Locating the strain along [100] under uniaxial stress at which Sr3Ti2SnO9 (P4/mmm) reaches a target density

Calculations with rigid-ion Morse in LAMMPS 22 Jul 2025 determine the strain along [100] under uniaxial stress at which Sr3Ti2SnO9 (P4/mmm) has a density of 5.533 g/cm³, to within 0.005 g/cm³. Runs are available only at -2.4, -1.2, 0, +1.2 and +2.4 %.

Starting at +1.2 %, the calculation gives 5.453 g/cm³. Stretching a crystal usually lowers its density. With the value too low, the next run uses 0 % and gives 5.481 g/cm³. From a straight line through the two latest results, the target is expected near -2.2 %. At -2.4 %, the nearest setting available, the result is 5.534 g/cm³. The target was 5.533 g/cm³. This result is within tolerance, and the search stops here.